Which pressure gives CuAuO4 (Amm2) a volume per atom of 11.035 Å³, within 0.030 Å³? Runs with PBE+D3(BJ) in VASP settle the question. Calculations are available only at the following settings: 0, 1, 2 and 4 GPa.

The run at 0 GPa comes first and gives 11.241 Å³.

It is known that pressure lowers the volume per atom. As the value is too high, the search moves to 2 GPa and obtains 10.873 Å³.

A straight line through the last two runs reaches the target at about 1.1 GPa. The nearest available setting, 1 GPa, gives 11.040 Å³.

The value falls inside the tolerance around the target, 11.035 Å³, and the search ends.

The following table gives every run in order of execution.

| pressure (GPa) | volume per atom (Å³) |
|---|---|
| 0 | 11.241 |
| 2 | 10.873 |
| 1 | 11.040 |